**Finding the share of Se replaced by S at which In2TeSe (single layer) reaches a target mean nearest-neighbour distance**

Target: a mean nearest-neighbour distance of 2.7005 Å (tolerance 0.0060 Å) for In2TeSe (single layer), to be reached by adjusting the share of Se replaced by S. Method MACE-MPA-0, code MACE 0.3.16. Runs are possible at 0, 33.3, 66.7 and 100 % only.

A first calculation at 0 % yields 2.7492 Å.

Too high at the extreme setting, so the next run moves inward. At 66.7 % the result is 2.6864 Å.

The target lies between the results at 0 % and 66.7 %, so the next run is at 33.3 %. It gives 2.7183 Å.

No setting meets the tolerance. 33.3 % and 66.7 % are neighbours and bracket the target of 2.7005 Å, but neither result is close enough. The closest is 66.7 %, with 2.6864 Å. Linear interpolation between the two reaches 2.7005 Å at about 52 %.